## The transverse speed of sound of crystals that contain zinc and the choice of a crystal

Among 8 crystals that contain zinc, we look for one whose transverse speed of sound is 2.24 km/s, to within 0.04 km/s. Each candidate is calculated in turn with Stillinger-Weber, using LAMMPS. What we know in advance is the mean atomic mass of each candidate, shown in the table below.

| candidate | structure | mean atomic mass (u) |
|---|---|---|
| Zn3Cd2Se4S | R3m | 77 |
| ZnHg3TeSe2S | Pm | 123 |
| ZnHg2Te2S | Imm2 | 126 |
| Zn3HgSeS3 | Pm | 71 |
| Zn3Hg2S5 | R3m | 76 |
| ZnHg2Te3 | Imm2 | 142 |
| Zn7Se2S5 | I-4m2 | 55 |
| Zn3HgS4 | P3m1 | 66 |

The choice is guided by what earlier results show for crystals that contain zinc: a higher mean atomic mass usually comes with a lower transverse speed of sound.

We begin with ZnHg2Te2S and obtain 1.52 km/s. Too low. Following the rule of thumb, we choose Zn3HgSeS3, whose mean atomic mass of 71 u is lower, and find 2.25 km/s. With this, the crystal that matches the target of 2.24 km/s has been found.